Crystals that contain hafnium screened for a target formation energy

Which of 12 crystals that contain hafnium has a formation energy of −3.41 eV/atom, within 0.10 eV/atom? To answer this, the formation energy is calculated with SevenNet-l3i5+D3(BJ) in SevenNet 0.13.0 for one candidate after another. Earlier calculations give the volume per atom of each candidate, as listed below.

| candidate | volume per atom (Å³) |
|---|---|
| Hf2NiPtGe2 (P-4m2) | 17.760 |
| Sr2HfSnO6 (P4/mcc) | 13.597 |
| Ca4Hf3SnO12 (P-1) | 12.659 |
| HfTiPb2O6 (P4/mmm) | 13.265 |
| Hf4SeS7 (P3m1) | 22.017 |
| HfRhBi (half-Heusler) | 21.494 |
| ZrHfTiSnO8 (C222) | 13.557 |
| Ba2HfTiSe6 (Fm-3m) | 26.710 |
| HfPdSi (Pnma) | 15.800 |
| Y4HfTi3O14 (R-3m) | 12.107 |
| ZrHfSeS5 (Pm) | 20.709 |
| ZrHf2O6 (Immm) | 10.896 |

For crystals that contain hafnium, earlier results indicate that the formation energy is mostly higher where the volume per atom is larger. The choice of candidates follows this trend.

First, ZrHfTiSnO8 is calculated, giving −2.88 eV/atom.

The result is above the target. We therefore move to a crystal with a smaller volume per atom, namely ZrHf2O6 (10.896 Å³), which gives −3.49 eV/atom.

That value is close enough to −3.41 eV/atom, so this crystal is the one sought, found after two runs.